# Tuning the electron affinity of GeP (single layer) through the biaxial strain in its plane

To find the biaxial strain in its plane at which GeP (single layer) attains an electron affinity of 4.15 eV, within 0.01 eV, we performed a series of LDA calculations with GPAW. The crystal structures used in these calculations had been relaxed beforehand with r2SCAN. Since runs are possible only at -1, -0.5, 0, +0.5 and +1 %, the answer is restricted to these values.

An initial calculation at 0 % yields 4.08 eV.

The result lies below the target. Because one run alone does not indicate the direction of change, we carried out a second calculation at -0.5 %, which yields 4.04 eV.

A straight line through the last two results reaches the target at about +0.88 %. The nearest available setting is +1 %, which gives 4.15 eV.

With 4.15 eV at +1 %, the target is met, and the search was completed in three runs.